### Screening crystals of space group Fm-3m that contain fluorine by lattice parameter a

This search runs through 11 crystals of space group Fm-3m that contain fluorine one by one. It stops at a lattice parameter a of 9.699 Å, within 0.060 Å. All calculations use r2SCAN in the unnamed code. Each candidate's mean atomic mass is listed below. No calculation is needed for it.

| candidate | mean atomic mass (u) |
|---|---|
| MnZnF6 | 29.3 |
| CeTl3F6 | 86.7 |
| Cs2SnF6 | 55.4 |
| Cs2SiF6 | 45.3 |
| Na3CeF6 | 32.3 |
| Cs2GeF6 | 50.3 |
| HfCoF6 | 43.9 |
| K2NaAlF6 | 24.2 |
| Cs2ZrF6 | 52.3 |
| Cs2InTlF6 | 69.9 |
| ZrCuF6 | 33.6 |

For crystals of space group Fm-3m that contain fluorine, mean atomic mass and lattice parameter a tend to rise together. Earlier results show a higher mean atomic mass mostly paired with a larger lattice parameter a. This steers the choice.

The first candidate is ZrCuF6. Its lattice parameter a comes out at 8.020 Å. That is too low. The next candidate has a higher mean atomic mass: CeTl3F6, at 86.7 u. It gives 9.721 Å. This crystal fits the requirement. No further candidates are needed.